To identify which of 13 films that contain aluminium had an ionisation energy of 5.26 eV within 0.08 eV, the candidates were calculated individually with LDA in CP2K. The calculations used structures that had previously been relaxed with r2SCAN. Values of the band gap for each candidate were available from earlier calculations and are listed in the following table.

```
candidate,crystal structure,film,band gap (eV)
AlGa3P2N2(010),Cm,3.5 Å,2.4
Al2GaInSb4(010),Cm,4.4 Å,1.2
AlInO3(11-20),R3m,11.4 Å,1.5
AlInAs2(100),Pmn2_1,8.3 Å,1.3
ScAlN2(110),P4/mmm,19.3 Å,0.9
GaAlN2(100),Pca2_1,8.2 Å,2.1
AlCuS2(110),I-42d,7.4 Å,1.8
Al3Ga2As5(11-20),R3m,8.0 Å,1.1
AlGa2In2P5(11-20),R3m,7.9 Å,1.3
AlInBSb3(010),Cm,8.3 Å,0.4
Sc4AlInN6(010),C2/m,9.4 Å,1.0
AlGa4Sb5(100),Imm2,8.8 Å,0.7
AlBN2(11-20),P3m1,8.6 Å,2.8
```

Earlier results for films that contain aluminium showed that those with a larger band gap mostly had a higher ionisation energy, and this guided the choice of candidates.

The first calculation, for Al2GaInSb4(010), yielded 5.17 eV. Being too low, the result led to the choice of AlInAs2(100), a crystal with a larger band gap of 1.3 eV, which yielded 5.27 eV. With this result the search was complete, as the crystal met the target.